# Searching films with (11-20) faces for a target minimum direct gap

Target: a minimum direct gap of 1.5 eV, within 0.1 eV. Candidates: 12 films with (11-20) faces. Method: LDA in VASP, one crystal per run. From earlier calculations, the mean nearest-neighbour distance of each candidate is already known:

```
candidate          crystal structure   film  mean nearest-neighbour distance (Å)
Hg2TeSe(11-20)                  P3m1  4.4 Å                                2.588
YAlO3(11-20)                    P3m1  6.6 Å                                1.871
LiZnSb(11-20)                 P6_3mc  6.5 Å                                2.638
CdPbTeSe(11-20)                  R3m  8.5 Å                                2.729
SbAs(11-20)                      R3m  6.1 Å                                2.586
LiGaO2(11-20)                   R-3m  4.3 Å                                1.878
YAgSe2(11-20)                   P3m1  6.2 Å                                2.576
Ga2In2As3P(11-20)                R3m  4.1 Å                                2.398
Cd2TeS(11-20)                   P3m1  8.6 Å                                2.531
Al3GaAsP3(11-20)                 R3m  3.9 Å                                2.294
RbLiO(11-20)                P6_3/mmc  6.8 Å                                2.026
GaAgO2(11-20)                   P3m1  6.2 Å                                1.915
```

We rely on a trend seen earlier for films with (11-20) faces: where the mean nearest-neighbour distance is larger, the minimum direct gap is mostly smaller. This helps decide which candidate comes next. Run 1: YAlO3(11-20), giving 3.3 eV. That is above the target, so the next candidate should have a larger mean nearest-neighbour distance: Hg2TeSe(11-20), whose mean nearest-neighbour distance is 2.588 Å. It gives 1.5 eV. That meets the requirement, and this crystal is the one the search was after. The search took two runs.